Which of 10 crystals of two elements has a density of 8.19 g/cm³, within 0.40 g/cm³? To answer this, we calculated the density of the candidates one at a time, with AM05 in Quantum ESPRESSO 7.5. Below, each candidate appears with its mean atomic mass, which was available from the outset.

```
candidate    structure  mean atomic mass (u)
SiS2             Fd-3m                  30.7
ScSe         rock salt                  62.0
GaN        zinc blende                  41.9
HfN          NiAs type                  96.2
SrF2          fluorite                  41.9
Nb4N             Pm-3m                  77.1
Ta2C         CdI2 type                 124.6
SnO2          I4_1/amd                  50.2
AgPt              R-3m                 151.5
TiC           P6_3/mmc                  29.9
```

Since earlier work on crystals of two elements found that a higher mean atomic mass usually accompanies a higher density, the candidates were chosen with this in mind.

1. The search opened with SiS2, which gave 1.32 g/cm³.
2. As that fell short of the target, Nb4N followed, a crystal with a higher mean atomic mass (77.1 u), and it gave 8.33 g/cm³.

This is the crystal that was sought, so the search ended here after two runs.